Calculations with PBEsol in Quantum ESPRESSO 7.5 are used to find the share of Cd replaced by Zn at which the volume per atom of CdSe (wurtzite) comes to 28.4 Å³, to within 0.3 Å³. Calculations are available only at 0, 25, 50, 75 and 100 %.

The search begins at 75 %, where the result is 23.7 Å³. The value lies below the target, but with only one point the direction in which to proceed is undetermined. A run at 100 % gives 22.3 Å³. The result moved the wrong way. A run at 50 %, on the opposite side, gives 25.1 Å³. The target has not yet been reached, although the last step went the right way. The next calculation is carried out beyond the previous setting, at 25 %, giving 26.7 Å³. The result approached the target without reaching it, so the search continues in the same direction. At 0 % the value is 28.2 Å³. The value is thus close enough to the target of 28.4 Å³, and the search concludes.